The question is at which biaxial strain in the (001) plane the strain normal to the plane of TiMoN (I-4m2) reaches −0.95 %, within 0.20 %. Calculations with r2SCAN in VASP 6.6.1 answer it. Calculations are available only at -1.6, -0.8, +0.8 and +1.6 %, so the answer must be chosen from these settings.

Starting at −1.6 % gives 1.62 %. The value so far is too high. Since a crystal that is stretched in a plane usually gets thinner across it, the next run uses −0.8 %, which gives 0.83 %. The last two points, joined by a straight line, meet the target at roughly +1.00 %. The closest available setting is +0.8 %, with a result of −0.84 %. With this result inside the tolerance, the search stops.